Which of 13 crystals of space group P3m1 reaches a bulk modulus of 28.48 GPa within 4.00 GPa? We answer this by calculating each candidate in turn with LDA in CP2K. From earlier calculations, the mean nearest-neighbour distance of each candidate is known:

| candidate | mean nearest-neighbour distance (Å) |
|---|---|
| YGaN2 | 2.0087 |
| Bi2SbS3 | 2.7894 |
| GaInTeSe | 2.6119 |
| AlIn2Sb2As | 2.6152 |
| ScAlP2 | 2.3932 |
| SiGe2Pb | 2.4562 |
| Si3PbC4 | 1.8932 |
| Cd4TeSeS2 | 2.5629 |
| Zn4TeSe3 | 2.4420 |
| AlCuAg | 2.5697 |
| ZrPCl | 2.5454 |
| Ge2SnSe3 | 2.7100 |
| NaInI4 | 3.0532 |

Earlier work on crystals of space group P3m1 shows the bulk modulus mostly falling as the mean nearest-neighbour distance rises, so candidates with a larger mean nearest-neighbour distance are expected to have a lower bulk modulus. For YGaN2, the first candidate, we obtain a bulk modulus of 138.03 GPa. Since the value lies above the target, we choose a larger mean nearest-neighbour distance and calculate Ge2SnSe3 (2.7100 Å), which gives 51.04 GPa. From a linear estimate, the target lies at a mean nearest-neighbour distance of about 2.8919 Å. Among the candidates left, Bi2SbS3 is closest with 2.7894 Å, giving 49.46 GPa. Too high. The next candidate, NaInI4, has a larger mean nearest-neighbour distance (3.0532 Å) and yields 25.30 GPa. With this result the search finds its crystal and stops after four runs.